To find the strain along [0001] under uniaxial stress at which the volume per atom of La4MgS6O (P6_3mc) comes to 22.63 Å³, give or take 0.02 Å³, I did a series of PBE runs in the unnamed code. I have 0, +1, +2 and +3 % to choose from when setting up runs, and nothing in between.

First run: 0 %, result 22.52 Å³.

The result so far is too low. Since stretching a crystal usually gives it more volume, I moved to +1 %, which gives 22.63 Å³.

The target of 22.63 Å³ is met within the tolerance, and the search stops.